Using r2SCAN+D3(BJ) in VASP 6.6.1, candidates from 9 crystals of four elements are calculated one after another to find a mean nearest-neighbour distance of 2.4335 Å, within 0.0200 Å. Already known for all candidates, the mean atomic mass is listed below.

| candidate | structure | mean atomic mass (u) |
|---|---|---|
| HfSnSe3S | P3m1 | 94.36 |
| BiSbTe2Se | P2_1/m | 132.98 |
| AlGaPN | Pmm2 | 35.42 |
| AlGaAsP | P3m1 | 50.65 |
| ReMoSe2S2 | P3m1 | 84.04 |
| Al2InAsP4 | P3m1 | 45.95 |
| GaBAsN | Amm2 | 42.37 |
| VW3Se2S6 | P3m1 | 79.40 |
| Nb2ReWS8 | Pmm2 | 67.70 |

The choice draws on earlier results for crystals of four elements: those with a higher mean atomic mass mostly show a larger mean nearest-neighbour distance.

First in line is HfSnSe3S, whose mean nearest-neighbour distance is 2.6445 Å. With the result too high, VW3Se2S6 is chosen for its lower mean atomic mass of 79.40 u. It yields 2.4125 Å. Drawing a straight line through the two latest results gives a mean atomic mass of about 80.75 u. Among the remaining crystals, ReMoSe2S2 (84.04 u) is nearest, with a result of 2.4359 Å. Thus the crystal being looked for is found after three runs.